The density of Si2GeO6 (C222) was to be brought to 2.72 g/cm³, within 0.01 g/cm³, by choosing the biaxial strain in the (100) plane. Each run used rigid-ion Morse in LAMMPS 22 Jul 2025. Runs were possible only at -1.2, 0, +1.2 and +2.4 %.

At 0 %, the first run gave 2.79 g/cm³. It is known that stretching a crystal usually lowers its density. Because the current value was too high, +1.2 % was chosen next. It gave 2.75 g/cm³. A straight line through the last two runs reached the target at about +2.1 %. The nearest available setting, +2.4 %, gave 2.72 g/cm³. As this lay within the tolerance, the search stopped here, having used three runs.